Of 15 crystals that contain antimony, one with a minimum direct gap of 2.40 eV, within 0.10 eV, is sought. Each candidate is calculated in turn with HSE06@PBE in GPAW. The geometries used here come from a relaxation with r2SCAN.

Already available for all candidates is the mean atomic mass:

| candidate | mean atomic mass (u) |
|---|---|
| Al4SbAs3 (Amm2) | 56.8 |
| Rb3Sb (P6_3/mmc) | 94.5 |
| Rb2AgSbBr6 (Fm-3m) | 88.0 |
| K3SbSe4 (R3c) | 69.4 |
| K2TaSbO6 (Fm-3m) | 47.7 |
| RbSb2 (C2/m) | 109.7 |
| Al2In2SbAs3 (Pm) | 78.8 |
| Ga2SbP (Pmm2) | 73.0 |
| AlGa3SbAs3 (Amm2) | 72.8 |
| Sr2AlSbO6 (Fm-3m) | 42.0 |
| Tl3SbBr6 (Fm-3m) | 121.4 |
| Cs2AgSbCl6 (Fm-3m) | 70.8 |
| Al5In3Sb8 (P3m1) | 90.8 |
| Sb2O3 (Fdd2) | 58.3 |
| Bi3SbTe3Se3 (Cm) | 136.8 |

The choice is guided by earlier results for crystals that contain antimony, in which those with a higher mean atomic mass mostly have a smaller minimum direct gap.

First, Al5In3Sb8. Result: 0.88 eV. Too low, so a crystal with a lower mean atomic mass is next: Sb2O3, with mean atomic mass 58.3 u. It gives 4.14 eV. The last two results, joined by a straight line, place the target near a mean atomic mass of 75.6 u. Ga2SbP, with 73.0 u, comes nearest and gives 0.85 eV. Linear estimate from the last two results: mean atomic mass about 66.1 u. Closest remaining candidate: K3SbSe4, at 69.4 u. Result: 2.42 eV. This crystal is the one sought, and the search ends.